The task is to find the share of Ga replaced by Al that brings the lattice parameter a of Ga3Tl3TeSe5 (Cm) to 20.4443 Å, within 0.0080 Å. Each run is an r2SCAN+D4 calculation in the unnamed code. Runs are available only at 0, 33.3, 66.7 and 100 %.

The search starts at 0 %, which gives 20.3649 Å.

The search starts at the edge of the range of settings. That first value is already too low. So every remaining candidate lies on one side. Next comes 66.7 %. The result is 20.4493 Å.

The result is close enough to 20.4443 Å. The search is complete after two runs.